Adjusting biaxial strain in the (001) plane to reach a target volume per atom for Ni3PtSi3Ge (Pm)

Search over biaxial strain in the (001) plane for Ni3PtSi3Ge (Pm): the volume per atom should come to 13.73 Å³ within 0.02 Å³. Calculations: rVV10, VASP 6.6.1. Runs are limited to -0.8, 0, +0.8 and +1.6 %.

The first run, at 0 %, gives 13.82 Å³.

So far the result is too high. Because stretching a crystal usually gives it more volume, the search moves to −0.8 %. The result there is 13.72 Å³.

That lies close enough to the target of 13.73 Å³, and the search stops here after two runs.